Search over number of layers for a target ionisation energy of GeO (P4/nmm)

The aim is to find the number of layers at which GeO (P4/nmm) has an ionisation energy of 5.042 eV to within 0.020 eV. Each run is an r2SCAN+rVV10 calculation in VASP 6.6.1. No settings other than 1, 2, 3 and 5 layers can be run.

The search begins at 1 layer, with a result of 5.971 eV. Since the first run, at the extreme setting, came out too high, the search can only move in one direction. 3 layers comes next and gives 5.085 eV. The last step went the right way but not far enough. Going further, to 5 layers, gives 5.045 eV. That matches the target of 5.042 eV within the tolerance, and the search stops here.